At what share of S replaced by Se is the lattice parameter b of Li2MgSnS4 (Pc) equal to 6.97 Å, within 0.03 Å? We answer with r2SCAN runs in VASP. The available settings are limited to 0, 12.5, 50, 75 and 100 %.

Run 1, at 50 %, gives 7.05 Å. Too high. A single run does not tell the direction, so we try 75 % as well and get 7.15 Å.

By a straight line through the last two runs, the target lies at about 30 %. Running 12.5 %, the closest available, yields 6.92 Å. The target 6.97 Å falls between the results for the adjacent settings 12.5 % and 50 %, and neither lies within the tolerance. The closest result is 6.92 Å, for 12.5 %. A linear estimate gives about 27 %.